**Reaching a chosen volume per atom in InP (zinc blende) by adjusting pressure**

For InP (zinc blende), we search for the pressure that yields a volume per atom of 23.61 Å³, allowing a deviation of 0.09 Å³. Each trial is a calculation with LDA in VASP. For this question we are restricted to runs at 0, 2, 4 and 6 GPa.

The first run, at 0 GPa, gives 24.82 Å³.

The result up to this point is too high. It is known that pressure lowers the volume per atom, so the setting has to be shifted accordingly, and with 4 GPa the calculation gives 23.60 Å³.

The run at 4 GPa gives 23.60 Å³, which meets the target of 23.61 Å³. In total, two runs were needed.